Out of 8 crystals of space group P2_1/m we seek one whose band gap is 5.218 eV to within 0.100 eV, computing the band gap for one candidate at a time with HSE06@PBE in GPAW. The geometries come from a prior relaxation with PBEsol, a method other than the one used for the properties.

The table gives the known mean atomic mass of all candidates.

<table>
<tr><th>candidate</th><th>mean atomic mass (u)</th></tr>
<tr><td>Si2GeSn</td><td>61.9</td></tr>
<tr><td>Li2H4BrClO2</td><td>16.5</td></tr>
<tr><td>HfGe2N4</td><td>54.3</td></tr>
<tr><td>Cs2HfS3</td><td>90.1</td></tr>
<tr><td>Na2SiSnCO7</td><td>26.4</td></tr>
<tr><td>HfSnO4</td><td>60.2</td></tr>
<tr><td>PbSeO3</td><td>66.8</td></tr>
<tr><td>LaCN2Cl</td><td>42.9</td></tr>
</table>

In earlier results for crystals of space group P2_1/m, those with a higher mean atomic mass mostly had a smaller band gap. This trend is used to decide which candidate to try next.

1. The first candidate is HfGe2N4, with a band gap of 3.089 eV.
2. The value is too low. We move to a lower mean atomic mass and take Na2SiSnCO7 (26.4 u), which gives 5.151 eV.

With this the search is complete. This crystal meets the target of 5.218 eV within the tolerance.